Which of 11 crystals that contain indium had a band gap of 0.8 eV, within 0.1 eV? To find out, we calculated the band gap of one candidate at a time, using r2SCAN in VASP 6.6.1.

Before starting, we collected the known mean atomic mass of each candidate in a table.

```json
[
  {"candidate": "GaInAsP", "structure": "P222_1", "mean atomic mass (u)": 72.6},
  {"candidate": "ScInN2", "structure": "Pmmn", "mean atomic mass (u)": 46.9},
  {"candidate": "MgTaInC", "structure": "P-6m2", "mean atomic mass (u)": 83.0},
  {"candidate": "In4As3P", "structure": "I-42m", "mean atomic mass (u)": 89.4},
  {"candidate": "InIr3", "structure": "Cu3Au type", "mean atomic mass (u)": 172.9},
  {"candidate": "AlIn3O4", "structure": "Amm2", "mean atomic mass (u)": 54.4},
  {"candidate": "ScAlIn2N4", "structure": "Cmmm", "mean atomic mass (u)": 44.7},
  {"candidate": "InAg2Au", "structure": "P4/mmm", "mean atomic mass (u)": 131.9},
  {"candidate": "In2AgSn2", "structure": "I4mm", "mean atomic mass (u)": 115.0},
  {"candidate": "AlGa2In3Sb6", "structure": "Cm", "mean atomic mass (u)": 103.5},
  {"candidate": "Ba2TaInO6", "structure": "P4/mmm", "mean atomic mass (u)": 66.6}
]
```

We used a trend seen in earlier results for crystals that contain indium: those with a higher mean atomic mass mostly had a smaller band gap. This guided which candidate we picked.

We started with ScInN2. Its band gap was 2.2 eV.

Since the value was too high, the next candidate needed a higher mean atomic mass. We took AlGa2In3Sb6 (103.5 u), which gave 0.3 eV.

A straight line through the last two results put the target at a mean atomic mass of about 88.6 u. Of the candidates left, In4As3P came nearest (89.4 u), and it gave 0.3 eV.

This was too low, so next we chose a crystal with a lower mean atomic mass: Ba2TaInO6, whose mean atomic mass is 66.6 u. It gave 1.0 eV.

Using a linear estimate from the last two results, we expected the target at a mean atomic mass of about 73.1 u. Among the remaining candidates, GaInAsP was nearest, at 72.6 u. It gave 0.8 eV.

Since this matched the target of 0.8 eV closely enough, we had found the crystal we wanted.